We look among 10 crystals that contain silicon for one whose formation energy is -2.18 eV/atom, to within 0.07 eV/atom. Each candidate is calculated separately with PBE+U in VASP. Here is the volume per atom of each candidate, known from earlier calculations:

```
candidate           volume per atom (Å³)
Eu2Cu3Si5 (Ibam)                   17.26
Gd2Mo4Si5 (Ibam)                   16.56
GdNiSi3 (P2/m)                     16.67
RbNiSiO4 (Pna2_1)                  16.30
EuRuSi (Pnma)                      19.18
SrGd2Si2Se8 (Cc)                   27.28
NaCoSi2O6 (C2/c)                   11.08
NaCoSiO4 (Pnma)                    11.27
GdPt2Si2 (P4/nmm)                  17.65
Eu2AlIr4Si4 (Cmcm)                 18.81
```

Among crystals that contain silicon, a larger volume per atom has mostly gone with a higher formation energy in earlier results, so the search uses that. We start with GdPt2Si2, which gives -1.07 eV/atom. Above target. Next is NaCoSiO4, with a smaller volume per atom of 11.27 Å³. Result: -2.24 eV/atom. This is the crystal that was sought, with a value matching -2.18 eV/atom.